# Search for a prescribed band gap among crystals that contain lanthanum

This search identifies, among 11 crystals that contain lanthanum, a crystal whose band gap equals 2.787 eV within 0.200 eV, calculating one candidate at a time (r2SCAN, GPAW 26.7.0). Known values of mean atomic mass for all candidates are given below.

| candidate | structure | mean atomic mass (u) |
|---|---|---|
| RbLaTa2O7 | P4/mmm | 63.5 |
| La2HfTiO7 | Imma | 56.0 |
| LaIrGe3 | I4mm | 109.8 |
| LaAl2 | cubic Laves | 64.3 |
| LaLuY2O6 | Pm | 58.8 |
| LaCuPt4 | Cmmm | 163.8 |
| LaAlO3 | P3m1 | 42.8 |
| La2Ga8Co | P4/mmm | 81.3 |
| LaVO4 | I4_1/amd | 42.3 |
| KLaHf2O6 | I-42m | 63.1 |
| LaCo2Ge2 | I4/mmm | 80.4 |

Guided by earlier results, in which crystals that contain lanthanum with a higher mean atomic mass mostly show a smaller band gap, the search proceeds accordingly.

We start with La2Ga8Co, whose band gap comes out as 0.000 eV. Since the value lies below the target, we turn to LaAlO3, whose mean atomic mass is lower at 42.8 u. It gives 2.827 eV. This crystal fulfils the requirement, and the search is complete after two runs.